### Crystals with the rock-salt structure: a search on effective electron mass

There are 9 crystals with the rock-salt structure to choose from. We want one whose effective electron mass is 0.378 mₑ, to within 0.007 mₑ. The effective electron mass is calculated for each candidate in turn, with Elk at the AM05 level. Structure relaxation was done separately, with PBEsol.

The minimum direct gap of every candidate is already known from earlier calculations. Here they are.

| candidate | minimum direct gap (eV) |
|---|---|
| TlCl | 2.22 |
| NaH | 4.57 |
| CaSe | 2.88 |
| RbH | 2.84 |
| SrSe | 2.70 |
| TlBr | 1.95 |
| MgSe | 2.55 |
| TlI | 1.89 |
| KH | 3.37 |

We pick candidates using earlier results for crystals with the rock-salt structure. In that group, minimum direct gaps and effective electron masses mostly rise together. The search begins with TlBr, which gives 0.300 mₑ. This is too low. So we pick a crystal with a larger minimum direct gap: SrSe, at 2.70 eV. It gives 0.379 mₑ. The result is close enough to the target. So this crystal is the one we wanted.